Finding the right strain along [001] under uniaxial stress for a target transverse strain in Sc2MnS4 (spinel)

For Sc2MnS4 (spinel), I searched for the strain along [001] under uniaxial stress that sets its transverse strain to 0.3 %, within 0.1 %, using PBE in Quantum ESPRESSO. I could only run the calculations at -1.6, -0.8, +0.8 and +1.6 %, so the answer has to come from those settings.

I began with -1.6 %, which gives 0.6 %. So far the value was too high. It is well established that a crystal that is stretched in one direction usually shrinks across it, so the next setting to try was +0.8 %, and it gave -0.3 %. Fitting a straight line to the last two runs points to about -0.80 %. The nearest setting, -0.8 %, gives 0.3 %. Since this is within the tolerance, there was no need for another run.